Question: which of 12 films with (110) faces that contain oxygen has an ionisation energy of 8.27 eV, within 0.20 eV? The ionisation energy is calculated with r2SCAN in VASP, one candidate at a time.

The mean nearest-neighbour distance of each candidate, known from earlier calculations, is listed below.

| candidate | crystal structure | film | mean nearest-neighbour distance (Å) |
|---|---|---|---|
| SiGeO4(110) | C222_1 | 10.0 Å | 1.652 |
| Ag4WO4(110) | I4/mmm | 9.9 Å | 2.086 |
| ZrHfO4(110) | I4_1/a | 5.4 Å | 2.057 |
| NaNO2(110) | Imm2 | 15.2 Å | 1.549 |
| HfO2(110) | I4_1/amd | 8.4 Å | 1.974 |
| K2O(110) | antifluorite | 9.0 Å | 2.656 |
| YAsO4(110) | I4_1/amd | 7.5 Å | 1.796 |
| BaWO4(110) | I4_1/amd | 11.3 Å | 1.934 |
| HfMoN2O2(110) | C2/m | 3.7 Å | 1.898 |
| NaSbO2(110) | C2/c | 9.2 Å | 2.049 |
| ZnO(110) | rock salt | 7.6 Å | 2.061 |
| ScAsO4(110) | I4_1/amd | 4.8 Å | 1.769 |

In earlier results for films with (110) faces that contain oxygen, mean nearest-neighbour distance and ionisation energy mostly move in opposite directions, with a larger mean nearest-neighbour distance corresponding to a lower ionisation energy. Candidates are chosen accordingly. Starting with HfO2(110) gives 6.61 eV. The value is below the target. The next candidate, SiGeO4(110), has a smaller mean nearest-neighbour distance (1.652 Å) and gives 8.38 eV. This crystal satisfies the tolerance for the target value 8.27 eV, which ends the search after two runs.